# The band gap of Ga3InCu4O8 (P-3m1) as a function of biaxial strain in the (10-10) plane

For Ga3InCu4O8 (P-3m1), we search for the biaxial strain in the (10-10) plane that gives a band gap of 0.658 eV within 0.020 eV. The runs use PBEsol in VASP 6.6.1. Calculations are available only at -2, -1, 0, +1 and +2 %.

A first run at 0 % yields 0.569 eV.

The result is too low. To find the direction, we run at −2 % and obtain 0.724 eV.

A straight line through the last two runs reaches the target at about −1.1 %. The nearest available setting is −1 %. It gives 0.651 eV.

The target is reached within the tolerance. In total, three runs were made.